The goal is the isotropic strain that brings the shortest interatomic distance of InPd (CsCl type) to 2.836 Å, with a tolerance of 0.003 Å. The runs use PBEsol in the unnamed code. The search is limited to the settings -3, -2.5, -2, -1.5, -1, -0.5, 0, +0.5, +1, +1.5, +2, +2.5 and +3 %.

The first run, at 0 %, gives 2.813 Å. The current result is too low, and stretching the lattice lengthens the bonds. The next run therefore uses +3 % and yields 2.897 Å. The last two runs, joined by a straight line, point to roughly +0.82 %. At +1 %, the nearest available setting, the result is 2.841 Å. The results at 0 % and +1 % lie on either side of the target. A run at +0.5 %, between them, yields 2.827 Å. Both neighbouring settings, +0.5 % and +1 %, miss the tolerance, although their results lie on either side of the target of 2.836 Å. Of the two, +1 % is closer, with 2.841 Å. A linear estimate puts the target at about +0.82 %.

The table below lists all runs described above in the order in which they were made.

| strain (%) | shortest distance (Å) |
|---|---|
| 0 | 2.813 |
| 3 | 2.897 |
| 1 | 2.841 |
| 0.5 | 2.827 |